Using r2SCAN in the unnamed plane-wave code, we went through 15 crystals of space group I4_1md that contain oxygen one candidate at a time, looking for one with a lattice parameter c of 6.101 Å, within 0.020 Å. The mean atomic mass is already known for every candidate and is listed below.

```
candidate  mean atomic mass (u)
NbVO4                     34.64
TaCrO4                    49.49
NiAsO4                    32.94
HfGeO4                    52.52
GaIrO4                    54.32
HfTiO4                    48.39
WSnO4                     61.09
Ti4CO                     36.58
TiSnO4                    38.43
IrWO4                     73.34
HfPbO4                    74.95
HfSiO4                    45.10
HfSnO4                    60.20
AlIrO4                    47.20
InIrO4                    61.84
```

Earlier work on crystals of space group I4_1md that contain oxygen shows that their mean atomic mass and lattice parameter c mostly rise together: a higher mean atomic mass tends to mean a larger lattice parameter c. This informs our choice.

We begin with TiSnO4, whose lattice parameter c comes out at 6.177 Å.

This is too high, so we turn to a crystal with a lower mean atomic mass: NbVO4, whose mean atomic mass is 34.64 u. It gives 6.021 Å.

From a linear estimate based on the last two results, the target corresponds to a mean atomic mass near 36.58 u. The closest remaining candidate is Ti4CO (36.58 u), which yields 6.111 Å.

We find 6.111 Å for Ti4CO, which is within tolerance, so the search stops after three runs.